# Finding the pressure at which BeTe (zinc blende) reaches a target maximum zone-centre phonon frequency without LO shift

Problem: for BeTe (zinc blende), which pressure brings the maximum zone-centre phonon frequency without LO shift to 493.1 cm⁻¹ within 3.0 cm⁻¹? Each trial is a PBEsol calculation in VASP 6.6.1. The available settings are limited to 0, 2, 4 and 6 GPa.

We begin at 0 GPa and obtain 471.6 cm⁻¹. Too low already at the end setting: this leaves only the settings on one side. Trying 4 GPa next gives 509.9 cm⁻¹. A straight line through the last two runs reaches the target at about 2.2 GPa. The nearest available setting is 2 GPa, which gives 491.6 cm⁻¹. The result meets the target 493.1 cm⁻¹ within the tolerance, so no further run is needed.

For reference, all runs of this exercise are tabulated below in the order performed.

```
pressure (GPa)  max. phonon at Γ, no LO shift (cm⁻¹)
0                                              471.6
4                                              509.9
2                                              491.6
```